### Screening of crystals of space group Pmc2_1 by density of states near the Fermi level

Which of 11 crystals of space group Pmc2_1 has a density of states near the Fermi level of 0.591 states/eV per atom, within 0.020 states/eV per atom? Candidates were calculated one at a time with PBE in SIESTA.

Values of the mean nearest-neighbour distance from earlier calculations are given below for all candidates.

```
candidate  mean nearest-neighbour distance (Å)
NiIrSiGe                                2.3844
Pt2SiSn                                 2.4638
ZrTiSi2                                 2.5525
Pt2SiGe                                 2.4651
PtIrGe2                                 2.5041
ZrTaSi2                                 2.5544
YTiCoNi                                 2.5064
NiPtSi2                                 2.3458
ZrVSi2                                  2.5119
TiPtSiGe                                2.5344
YScCoNi                                 2.5798
```

The choice was guided by earlier results for crystals of space group Pmc2_1, in which a larger mean nearest-neighbour distance mostly went with a higher density of states near the Fermi level.

The calculation for NiIrSiGe, taken first, gave 0.363 states/eV per atom. The value was below the target. A larger mean nearest-neighbour distance was needed, and ZrTaSi2, at 2.5544 Å, gave 0.433 states/eV per atom. Being too low, the result pointed to a larger mean nearest-neighbour distance. YScCoNi (2.5798 Å) was calculated next and gave 0.862 states/eV per atom. Search stopped after three runs. The results and the guiding rule placed the mean nearest-neighbour distance of the wanted crystal between 2.5544 Å and 2.5798 Å. No candidate left untried had a mean nearest-neighbour distance in that interval. Closest result: ZrTaSi2, with 0.433 states/eV per atom.